A step-by-step search among crystals of space group Ccce for a target mean nearest-neighbour distance

Here is our question. Which of 9 crystals of space group Ccce has a mean nearest-neighbour distance of 2.86 Å, within 0.01 Å? We calculate the mean nearest-neighbour distance for one candidate at a time, using r2SCAN in VASP.

The mean atomic mass does not need to be calculated. The table below gives it for every candidate.

```json
[
  {"candidate": "In4Au", "mean atomic mass (u)": 131.2},
  {"candidate": "PtPb4", "mean atomic mass (u)": 204.8},
  {"candidate": "Ag4Au", "mean atomic mass (u)": 125.7},
  {"candidate": "PtSn4", "mean atomic mass (u)": 134.0},
  {"candidate": "NiSn4", "mean atomic mass (u)": 106.7},
  {"candidate": "CuSn4", "mean atomic mass (u)": 107.7},
  {"candidate": "PtSi4", "mean atomic mass (u)": 61.5},
  {"candidate": "PtGe4", "mean atomic mass (u)": 97.1},
  {"candidate": "PdSn4", "mean atomic mass (u)": 116.3}
]
```

We can use earlier results for crystals of space group Ccce. In these, a higher mean atomic mass usually comes with a larger mean nearest-neighbour distance. So the mean atomic mass helps us choose.

Let us begin with PdSn4. Its mean nearest-neighbour distance is 2.80 Å. This falls short of the target. Next we look for a higher mean atomic mass. We take In4Au, whose mean atomic mass is 131.2 u. It yields 2.86 Å. This crystal is the one we wanted. The search ends after two runs.